The objective is a mean nearest-neighbour distance of 2.0447 Å for NbInC2 (P6_3mc), to within 0.0020 Å, by adjusting the biaxial strain in the (11-20) plane. Each run is a PBEsol calculation in VASP. Calculations are available only at the following settings: -1.2, 0, +1.2 and +2.4 %.

At 0 %, the initial run gives 2.0497 Å. With the result too high, the next setting is chosen on the side indicated by physics: stretching a crystal usually moves its atoms apart. The run at -1.2 % returns 2.0413 Å. The target of 2.0447 Å lies between the results for the neighbouring settings -1.2 % and 0 %, but neither result is within the tolerance. The closest is -1.2 %, with 2.0413 Å. A straight line between the two results reaches the target at about -0.7 %.